For Al2O3 (C2/m), the question is which thickness of a film with (001) faces gives a mean nearest-neighbour distance of 1.700 Å, with a tolerance of 0.001 Å. The runs use rigid-ion Morse in LAMMPS. Calculations are available only at 5.5, 10.9, 16.4 and 21.9 Å.

A first run at 16.4 Å yields 1.724 Å. As the value exceeds the target and the direction is not yet known, the next run is at 21.9 Å. It gives 1.728 Å. The last step led away from the target, so 10.9 Å, on the opposite side, comes next. It gives 1.715 Å. The direction was right, but the step was too short. A run at 5.5 Å, further along, gives 1.700 Å. The result is within the tolerance, and with that the search is complete after four runs.